We look for a crystal among 9 crystals that contain barium whose maximum zone-centre phonon frequency without LO shift is 434.79 cm⁻¹, to within 20.00 cm⁻¹. Each candidate is calculated in turn, using SevenNet-l3i5 in SevenNet.

The following table gives the mean atomic mass of all candidates. These values were available before the search.

<table>
<tr><th>candidate</th><th>structure</th><th>mean atomic mass (u)</th></tr>
<tr><td>BaMgAs</td><td>I4/mmm</td><td>78.85</td></tr>
<tr><td>BaNb2Al2Pb3O12</td><td>I4mm</td><td>59.53</td></tr>
<tr><td>Ba2TiNbO6</td><td>Fm-3m</td><td>51.14</td></tr>
<tr><td>BaSrNb2O6</td><td>Fm-3m</td><td>50.68</td></tr>
<tr><td>BaTiTe3</td><td>P3m1</td><td>113.60</td></tr>
<tr><td>Ba4Mg2P3Cl3</td><td>C2/m</td><td>66.43</td></tr>
<tr><td>Ba2Fe4Se3S3</td><td>Amm2</td><td>69.26</td></tr>
<tr><td>BaSn2PbS6</td><td>P4/mmm</td><td>77.43</td></tr>
<tr><td>K3Ba</td><td>Fm-3m</td><td>63.66</td></tr>
</table>

The choice of candidates follows a trend seen in earlier results for crystals that contain barium. In these, a higher mean atomic mass usually comes with a lower maximum zone-centre phonon frequency without LO shift.

The first candidate is BaMgAs. Its maximum zone-centre phonon frequency without LO shift comes out as 293.62 cm⁻¹. Too low, so we move to a lower mean atomic mass. The candidate is Ba4Mg2P3Cl3, at 66.43 u. The calculation yields 435.89 cm⁻¹. This crystal meets the requirement. The search ends after two runs.